One of 9 crystals that contain aluminium with a formation energy of −0.218 eV/atom, within a tolerance of 0.040 eV/atom, is sought. The candidates are calculated in turn with r2SCAN, using VASP. From earlier calculations, the mean nearest-neighbour distance is known for each of the candidates. The table below gives these values.

| candidate | mean nearest-neighbour distance (Å) |
|---|---|
| Al5Ga3P4N4 (P1) | 2.03 |
| TaAl2 (P6_422) | 2.71 |
| AlGa5As2P4 (Cm) | 2.38 |
| Al2GaIn3Sb4As2 (C2) | 2.75 |
| Al2GaInSb4 (Cm) | 2.68 |
| Al5InN6 (P4/mmm) | 1.99 |
| Y2Sc2AlInN6 (P2/m) | 2.26 |
| Al2GaAsN2 (Cm) | 2.00 |
| YAl2In2N5 (I-4m2) | 2.03 |

The choice is guided by a trend seen in earlier results for crystals that contain aluminium: among them, a larger mean nearest-neighbour distance mostly goes with a higher formation energy.

For the first candidate, Al5InN6, the calculation gives −1.110 eV/atom. This result is too low, so a crystal with a larger mean nearest-neighbour distance is taken next: TaAl2, with a mean nearest-neighbour distance of 2.71 Å. It gives −0.078 eV/atom. A straight line through the last two points meets the target at a mean nearest-neighbour distance of about 2.61 Å. The candidate nearest to this among those left is Al2GaInSb4 (2.68 Å), which gives −0.237 eV/atom. With −0.237 eV/atom, Al2GaInSb4 meets the target of −0.218 eV/atom, after three runs.